**Tuning the mean nearest-neighbour distance of TiO2 (I4_1/amd) through the biaxial strain in the (001) plane**

The mean nearest-neighbour distance of TiO2 (I4_1/amd) depends on the biaxial strain in the (001) plane. We look for the biaxial strain in the (001) plane that gives 1.907 Å, within 0.002 Å. For this we run PBEsol calculations in VASP 6.6.1. Only a fixed set of settings is available. These are -3, -2, -1 and 0 %.

A first run at 0 % gives 1.930 Å. The last result was too high. The next step follows from the fact that stretching a crystal usually moves its atoms apart. We therefore try −2 %. The run gives 1.906 Å. This value is close enough to the target. No further runs are needed.